Using VASP 6.6.1 with PBE+D3(BJ), we look for the biaxial strain in the (0001) plane at which the density of MgBr2 (CdI2 type) comes to 3.90 g/cm³, to within 0.01 g/cm³. At settings other than -1, -0.5, 0, +0.5 and +1 %, no runs can be done.

With +0.5 % as the starting point, the value is 3.85 g/cm³.

It is known that stretching a crystal usually lowers its density. With the current value too low, that points to −0.5 %, and the run there gives 3.90 g/cm³.

This falls within the tolerance, so the search for 3.90 g/cm³ ends with two runs.